# Search among crystals of space group P1 for a target estimated Vickers hardness

Sought is a crystal among 13 crystals of space group P1 whose estimated Vickers hardness is 9.52 GPa (within 0.30 GPa). Candidates are calculated one after the other with PET-MAD-S 1.6, using UPET. For reference, mean nearest-neighbour distance is listed below for all candidates, taken from calculations made earlier.

\begin{tabular}{lr}
\hline
candidate & mean nearest-neighbour distance (Å) \\
\hline
Al2In4SbAs3P2 & 2.49 \\
In10Sb3As6P & 2.66 \\
Al4B2P5N & 1.94 \\
AlGaIn6P8 & 2.46 \\
Al5Ga3P4N4 & 2.04 \\
Ga2InB3As2P4 & 2.11 \\
Ga3In2AsN4 & 2.05 \\
Ga2In2SbAsP2 & 2.46 \\
AlIn5SbAs3P2 & 2.53 \\
Ga4In4As3P5 & 2.44 \\
Al2GaAs2P & 2.41 \\
Al2Ga4As3P3 & 2.39 \\
Al7GaP4N4 & 2.03 \\
\hline
\end{tabular}

For crystals of space group P1, earlier results indicate that the estimated Vickers hardness is mostly lower when the mean nearest-neighbour distance is larger. This trend was applied when selecting candidates.

1. The first candidate is Al7GaP4N4, for which 11.54 GPa is obtained.
2. Since the value is too high, a larger mean nearest-neighbour distance is looked for. Ga2InB3As2P4 (2.11 Å) is chosen and gives 9.67 GPa.

This crystal is therefore the one that was sought, and the search ends after two runs.